Goal: a minimum direct gap of 1.861 eV for GaS (Pnnm), within 0.010 eV, by choice of strain along [100] under uniaxial stress. The runs are done with PBEsol+D3(BJ) in PySCF 2.15.1. All structures had been relaxed beforehand with r2SCAN. Only the settings -1, 0, +1 and +2 % are available for runs.

The search begins at 0 %, with a result of 1.978 eV. Since the value is too high and the direction is unknown, we try −1 %. This gives 2.047 eV. From the last two runs, a linear estimate gives roughly +1.7 %. The nearest setting is +2 %, with a result of 1.834 eV. Since the runs at 0 % and +2 % bracket the target, we try +1 % in between and get 1.906 eV. The target of 1.861 eV falls between the results for +1 % and +2 %. These are neighbouring settings, and no setting between them is available. Neither result is close enough. The nearest is +2 %, with 1.834 eV, and a straight line between the two results reaches the target at roughly +1.6 %.

The table below lists all runs described above, in the order in which they were made.

```
strain (%)  minimum direct gap (eV)
0                             1.978
−1                            2.047
2                             1.834
1                             1.906
```